# Screening films with (010) faces for a target electron affinity

One candidate at a time, PBE calculations in GPAW give the electron affinity of 10 films with (010) faces, until one reaches 2.1 eV within 0.1 eV. A prior relaxation with PBEsol provided the crystal structures for these calculations. Values of the band gap, known from earlier calculations, are available for every candidate:

| candidate | crystal structure | film | band gap (eV) |
|---|---|---|---|
| Al2AsP(010) | Pmc2_1 | 6.8 Å | 1.4 |
| SrCl2(010) | Pnnm | 13.3 Å | 5.1 |
| BiSI(010) | Pnma | 6.2 Å | 1.4 |
| NaBiS2(010) | Fdd2 | 11.6 Å | 0.9 |
| TeO2(010) | P2_12_12_1 | 7.4 Å | 3.0 |
| Ga2AsN(010) | Cm | 10.7 Å | 1.4 |
| Y2HfSiO7(010) | Cm | 4.6 Å | 3.2 |
| GaInAsP(010) | Pm | 18.3 Å | 1.0 |
| Si5Ge(010) | Imm2 | 17.4 Å, H-capped | 0.8 |
| CaMgC2N4(010) | C2/m | 6.9 Å | 3.3 |

The choice of candidate follows a trend from earlier results for films with (010) faces: where the band gap is larger, the electron affinity is mostly smaller.

The first candidate is BiSI(010), with an electron affinity of 3.8 eV. Since the value is above the target, a crystal with a larger band gap is chosen next. This is Y2HfSiO7(010), at 3.2 eV, and it gives 1.6 eV. Drawing a straight line through the last two results places the target near a band gap of 2.8 eV. Next is TeO2(010) (3.0 eV), which gives 2.1 eV. With this value inside the tolerance, the crystal is the one sought, and the workflow finishes after three runs.